Among 11 crystals that contain tellurium, the aim is a density of 6.52 g/cm³ within 0.09 g/cm³. Candidates are calculated one after another with rev-vdW-DF2 in VASP.

For each candidate, the table gives the known mean atomic mass.

| candidate | structure | mean atomic mass (u) |
|---|---|---|
| BiAs3Te4Se2 | R3m | 110.21 |
| W2Te3Se | P3m1 | 138.24 |
| CdGeSb2Te5 | P3m1 | 118.51 |
| Ge2As2Te5 | P-3m1 | 103.68 |
| SnPbTe2 | Amm2 | 145.28 |
| NbWTe4 | P-6m2 | 131.19 |
| Al8Te2Se3S3 | Cm | 50.26 |
| Hf2WTe3S3 | Cm | 113.31 |
| ZrSnTe4 | P2/m | 120.06 |
| GaTe | NiAs type | 98.66 |
| HfTe2 | CdI2 type | 144.56 |

Guiding the choice is a trend seen in earlier results for crystals that contain tellurium: a higher mean atomic mass mostly goes with a higher density.

The search begins with SnPbTe2, which gives 7.34 g/cm³. The next candidate, NbWTe4, has a lower mean atomic mass (131.19 u), as the last result was too high. It gives 8.38 g/cm³. The result for NbWTe4 moved away from the target, against the rule of thumb, so the mean atomic mass is not all that counts. The search continues. Since the result is too high, the next candidate has a lower mean atomic mass. GaTe, with 98.66 u, gives 6.34 g/cm³. According to a straight line through the last two results, the target corresponds to a mean atomic mass near 101.53 u. Ge2As2Te5, whose mean atomic mass of 103.68 u is closest among those left, yields 6.23 g/cm³. Contrary to the rule of thumb, the result for Ge2As2Te5 is further from the target. The mean atomic mass alone does not settle the matter, and the search proceeds. The next candidate, BiAs3Te4Se2, has a higher mean atomic mass (110.21 u), as the last result was too low. It gives 6.57 g/cm³. The target of 6.52 g/cm³ is met within the tolerance by this crystal, and no further candidates are needed.